### Finding the strain along [001] under uniaxial stress at which Ba2TaBiO6 (Fm-3m) reaches a target uniaxial stress

Calculations with PET-OMat-S in UPET 0.3.1 are used to locate the strain along [001] under uniaxial stress at which Ba2TaBiO6 (Fm-3m) has a uniaxial stress of −4.97 GPa, within 0.40 GPa. Calculations are available only at -2, -1, +1 and +2 %.

The initial run is made at −1 % and gives −2.31 GPa.

So far the value is too high. It is known that more stretching needs more tensile stress. The next run accordingly used −2 % and obtained −4.90 GPa.

The result is close enough to −4.97 GPa to lie within the tolerance, so the search stops here.